The share of Ni replaced by Co at which the volume per atom of Ni2AuSn (P4/mmm) attains 14.72 Å³, within 0.01 Å³, was located by means of PBE calculations in the unnamed code. Runs are available at 0, 25, 50, 75 and 100 % and at no other settings.

The search started at 0 %, where the value obtained was 14.96 Å³. An extreme setting was used for the first run, and its value exceeded the target. The remaining candidates therefore all lay to one side of it. Moving to 50 % gave 14.79 Å³. The last two results, joined by a straight line, point to about 71 %. A calculation at the nearest available setting, 75 %, gave 14.76 Å³. The value moved towards the target without reaching it. A further calculation at 100 % returned 14.72 Å³. The result is within the tolerance, and no further runs were needed. In total the search took four runs.